### A screen of crystals of space group R-3c by minimum direct gap

Which of 12 crystals of space group R-3c reaches a minimum direct gap of 4.959 eV, to within 0.200 eV? Candidates are calculated in turn with optB88-vdW in SIESTA 5.4.2.

Values of the volume per atom, known from earlier calculations, are given for each candidate in the table below.

```
candidate  volume per atom (Å³)
CaCO3                    12.359
Sr3As2                   37.074
LaAlO3                   11.184
Rh2O3                    10.893
Al2O3                     8.846
YAlO3                    10.392
ZnCO3                     9.584
InF3                     13.863
GaF3                     11.311
AlF3                     10.500
MgCO3                     9.484
CdCO3                    11.776
```

Earlier results for crystals of space group R-3c show that those with a larger volume per atom mostly have a smaller minimum direct gap, and this guides the choice of candidates. First, Al2O3 is calculated, giving a minimum direct gap of 5.833 eV. A value that is too high calls for a larger volume per atom, so CaCO3, whose volume per atom is 12.359 Å³, is calculated next, giving 4.965 eV. This is the crystal that matches 4.959 eV, found after two runs.